Strain along [11-20] under uniaxial stress required for a target band gap in GaSe (R3m)

The question considered is which strain along [11-20] under uniaxial stress brings the band gap of GaSe (R3m) to 1.748 eV, with a tolerance of 0.010 eV. It is answered by HSE06+D3 calculations in VASP 6.6.1. Calculations are available only at the following settings: -0.8, 0, +0.8 and +1.6 %.

The run at 0 %, the first of the series, gives 1.903 eV. The result lies above the target. To establish the direction, a second calculation is performed at +1.6 %, which yields 1.752 eV. The search therefore ends, having required two runs in total.